We want the share of Zn replaced by Mg that brings the lattice parameter a of ZnO (rock salt) to 4.2393 Å, allowing 0.0010 Å either way. Calculations with PBEsol in SIESTA 5.4.2 settle this. We can only run the calculation at 0, 25, 50, 75 and 100 %.

Our first run is at 75 % and gives 4.2441 Å.

We are above the target but do not yet know which way to go, so we also run at 100 %. That gives 4.2389 Å.

That is within the tolerance, so the search stops here.